Pressure of Ta (bcc) as a function of volume per atom

The question is at which volume per atom the pressure of Ta (bcc) reaches -12 GPa, within 1 GPa. I answered it with r2SCAN+rVV10 calculations in the unnamed plane-wave code. At the moment the only settings I can compute are 16.93, 17.65, 17.882, 18.731 and 19.091 Å³.

I started at 18.731 Å³. That gives -9 GPa. The current value is too high. The relevant fact here is that a smaller volume means a higher pressure. Following it, the next setting is 19.091 Å³. That run gives -12 GPa. That is within the tolerance, so the search stops here.